Which of these 15 crystals that contain sulfur has a density of 5.89 g/cm³, within 0.10 g/cm³? We find out by calculating density for one candidate after another with PBE+D3(BJ) in GPAW 26.7.0.

We already have the mean atomic mass for every candidate, listed below.

| candidate | structure | mean atomic mass (u) |
|---|---|---|
| TaSnS4 | P-6m2 | 71.32 |
| Al4Se3S | P-6m2 | 47.11 |
| VW3S8 | P-6m2 | 71.58 |
| NbMoS4 | P-3m1 | 52.85 |
| Ga4Cu4Se5S3 | P3m1 | 64.01 |
| TaSbS4 | Cm | 71.83 |
| Zr3Se2S4 | P-1 | 62.21 |
| TaGaSe2S2 | Pm | 78.79 |
| ReW2SnS8 | P3m1 | 77.42 |
| AsHS3 | R-3 | 34.42 |
| Zr3SeS5 | P3m1 | 56.99 |
| HfS2 | P6_3/mmc | 80.87 |
| PtSnSe2S2 | P2/m | 89.31 |
| Nb3VSe4S4 | P-3m1 | 64.48 |
| Bi2Te2S | R-3m | 141.04 |

For crystals that contain sulfur, a higher mean atomic mass has mostly gone with a higher density in earlier results, so that's a useful guide here.

We begin with Zr3SeS5 and get a density of 4.28 g/cm³.

Too low. Next is PtSnSe2S2, whose mean atomic mass is higher at 89.31 u, and it gives 6.89 g/cm³.

The linear estimate from the last two results says mean atomic mass should be about 76.93 u. We take ReW2SnS8, with 77.42 u, the closest left, and get 6.96 g/cm³.

So ReW2SnS8 took us further from the target, even though mean atomic mass said otherwise. Mean atomic mass is only a rough guide, and the search continues. Since the result is above the target, we pick Zr3Se2S4 with its lower mean atomic mass of 62.21 u. That gives 4.56 g/cm³.

A straight line through the last two results puts the target at a mean atomic mass of about 70.64 u. The closest remaining candidate is TaSnS4, at 71.32 u, and it gives 5.84 g/cm³.

So this is the crystal we were looking for.